Biaxial strain in the (110) plane and the band gap of GaInCdSe4 (I-4)

For GaInCdSe4 (I-4), we look for the biaxial strain in the (110) plane at which the band gap equals 0.889 eV within a tolerance of 0.010 eV. The answer is found by running PBEsol calculations in SIESTA at several settings. Because runs are possible only at -4.5, -3, -1.5 and 0 %, any setting outside this list lies beyond what the data set can address.

Starting at 0 %, the value obtained is 1.040 eV. The search began at one end of the settings, where the result turned out too high. Only one direction was left open after that, and the following run, at -1.5 %, gave 0.975 eV. Drawing a straight line through the two most recent results puts the target at about -3.5 %. The closest setting that can be used is -3 %, which gives 0.888 eV. At -3 % the calculation gives 0.888 eV, close enough to 0.889 eV, and the search ends after three runs.